# Pressure required for a given maximum zone-centre phonon frequency without LO shift of CaSi (Cmcm)

Calculations with PBEsol in VASP 6.6.1 are used to find the pressure that brings the maximum zone-centre phonon frequency without LO shift of CaSi (Cmcm) to 388.9 cm⁻¹ within 3.0 cm⁻¹. Calculations are available only at the following settings: 0, 2, 4, 6 and 8 GPa.

An initial run is made at 8 GPa and gives 436.5 cm⁻¹. The first run used the setting at one end of the available range, and its result was too high. Only settings on one side therefore remain, and the next run uses 6 GPa. It gives 424.5 cm⁻¹. Using a linear estimate from the last two runs, the target lies at about 0.1 GPa. The nearest available setting, 0 GPa, gives 382.6 cm⁻¹.

With the target enclosed by the values at 0 GPa and 6 GPa, the search continues at 4 GPa, which yields 411.8 cm⁻¹. As the runs at 0 GPa and 4 GPa bracket the target, 2 GPa is tried next. It gives 397.8 cm⁻¹. The target of 388.9 cm⁻¹ lies between the results for the neighbouring settings 0 GPa and 2 GPa, but neither result is within the tolerance. The closest is 0 GPa, with 382.6 cm⁻¹. A straight line between the two results reaches the target at about 0.8 GPa.